Here the strain along [010] under uniaxial stress is varied until the mean nearest-neighbour distance of Ti2Nb2CN3 (Pmmm) comes to 2.1345 Å, allowing 0.0008 Å either way. Each run is a PBEsol calculation in VASP 6.6.1. Only the following settings can be run: -1, -0.5, 0, +0.5 and +1 %.

At +1 % the result is 2.1519 Å. So far the result is too high, and because stretching a crystal usually moves its atoms apart, the search moves to 0 %. That run gives 2.1483 Å. Still short of the target, though moving the right way, so I continued to −0.5 %, which gives 2.1420 Å. From a straight line through the two most recent results, the target should be at about −1.10 %. The run at −1 %, as close as possible to that, gives 2.1350 Å. That falls within the tolerance around the target, which ends the search.